Biaxial strain in the (010) plane as a control on the mean nearest-neighbour distance of ZrTiSi4 (Pmmn)

Using r2SCAN in VASP, we look for the biaxial strain in the (010) plane that brings the mean nearest-neighbour distance of ZrTiSi4 (Pmmn) to 2.542 Å, allowing a tolerance of 0.001 Å. It should be kept in mind that the calculations were restricted to 0, +1, +2 and +3 %.

We begin at 0 %, where the calculation yields 2.530 Å. The current value is too low, and the physics offers a clear guide here: stretching a crystal usually moves its atoms apart. Following this, the search turns to +2 %, where the value is 2.542 Å. With the result now inside the tolerance, the search ends. It required two runs in all.